Tuning the biaxial strain in the (10-10) plane to reach a chosen density for ZrNb5N6 (R32)

We wanted to find the biaxial strain in the (10-10) plane at which the density of ZrNb5N6 (R32) came to 8.150 g/cm³, within 0.030 g/cm³, and answered this with PBEsol calculations in Quantum ESPRESSO. The available settings were 0, +1.5, +3 and +4.5 %, and no calculations were made between or beyond them.

A first run was made at +3 %. It gave 7.999 g/cm³. Given a value that was too low, and given that stretching a crystal usually lowers its density, the search moved to +1.5 %. The calculation returned 8.165 g/cm³. The result was close enough to 8.150 g/cm³, within the tolerance, and the search stopped here. Had we wanted exactly 8.150 g/cm³, interpolation between the runs suggested a setting of about +1.64 %.